### Search among crystals of three elements for a given density

The question is which of 10 crystals of three elements reaches a density of 4.4 g/cm³, within 0.1 g/cm³. Candidates are calculated one after another using RPBE+D3 in GPAW.

The table gives the mean atomic mass of each candidate, known in advance.

| candidate | structure | mean atomic mass (u) |
|---|---|---|
| Ga4SbAs3 | P-43m | 78 |
| Cd4TeS3 | P-43m | 84 |
| Ga3As2P | Imm2 | 65 |
| GaInP2 | P-4m2 | 62 |
| Li2LaAl | Heusler | 45 |
| AlGaSe3 | Cc | 67 |
| NaClO4 | Cmcm | 20 |
| GePbP2 | P3m1 | 85 |
| Ga4TeSe3 | P3m1 | 80 |
| SiPbP2 | P3m1 | 74 |

In crystals of three elements, mean atomic mass is a useful guide, since earlier results mostly pair a higher mean atomic mass with a higher density.

First candidate: NaClO4, with a density of 2.4 g/cm³.

To raise the result, the next crystal has a higher mean atomic mass: AlGaSe3, at 67 u. Its calculation gives 4.4 g/cm³.

That matches the target of 4.4 g/cm³ within the tolerance. Search done after two runs.